The question here is which of 11 crystals of three elements has a longitudinal speed of sound of 3.909 km/s, within 0.400 km/s. The longitudinal speed of sound was calculated with PBEsol+D3 in GPAW, for one candidate at a time.

Before the search, the mean atomic mass of each candidate was already available. It is listed below.

```
candidate         structure  mean atomic mass (u)
Ba4SeS3               Pm-3m                  90.6
SiGeC6                P-4m2                  21.6
In2BiAs               P-4m2                 128.4
GaB3N4                P-43m                  19.8
Zn3Te2Se              I-4m2                  88.4
Ga3InP4               P-43m                  56.0
CsNa2Bi             Heusler                  97.0
CsCdBr3    cubic perovskite                  97.0
CsGeBr3    cubic perovskite                  89.1
CsNa2Sb             Heusler                  75.2
GaIn3P4               P-43m                  67.3
```

In earlier results for crystals of three elements, the mean atomic mass and the longitudinal speed of sound mostly move in opposite directions, so that a higher mean atomic mass goes with a lower longitudinal speed of sound. We use this to pick candidates. For the first candidate, CsNa2Bi, the calculation yields a longitudinal speed of sound of 2.525 km/s. This is below the target, so we turned to Zn3Te2Se, whose mean atomic mass of 88.4 u is lower. Its result is 3.997 km/s. That matches the target of 3.909 km/s, so this is the crystal sought, found after two runs.